# Grüneisen parameter of NiSi2 (fluorite) as a function of share of Si replaced by Ge: locating a target value

The question addressed here is which share of Si replaced by Ge gives NiSi2 (fluorite) a Grüneisen parameter of 1.736, to within 0.009. Runs are carried out with r2SCAN in VASP 6.6.1. The set of permitted settings is limited to 0, 37.5, 50, 75 and 100 %, and any run must use one of these.

The search begins at 75 %, where the value is 1.844. This is above the target, and a single run does not show which way to move, so a second run is made at 100 %. It gives 1.921. A straight line through the last two runs reaches the target at about 40 %. The nearest available setting is 37.5 %, which gives 1.767. The change was in the right direction but too small. A run further along, at 0 %, gives 1.739. With 1.739 at 0 %, the target of 1.736 is met. The search is complete after four runs.